Setting the mean nearest-neighbour distance of TiVMoN3 (Imm2) by variation of pressure

The aim is to find the pressure that brings the mean nearest-neighbour distance of TiVMoN3 (Imm2) to 2.0452 Å, within a tolerance of 0.0010 Å. The calculations are carried out with PBEsol in VASP. Calculations could be carried out only at the following settings: 0, 3, 6 and 9 GPa.

At 0 GPa, the result was 2.0572 Å. Given that pressure usually brings the atoms closer together, a value that is too high indicates on which side the next setting should lie. Accordingly, 3 GPa was chosen and gave 2.0521 Å. A straight line through the last two runs reaches the target at about 7.1 GPa. The nearest available setting, 6 GPa, gave 2.0473 Å. The direction was correct but the step too small. Continuing to 9 GPa gave 2.0423 Å. The target of 2.0452 Å is bracketed by the results for 6 GPa and 9 GPa, which are neighbours among the available settings. Both miss the tolerance, so no setting is accepted. The result for 6 GPa is the closest, at 2.0473 Å. By linear interpolation the target would be reached at about 7.3 GPa.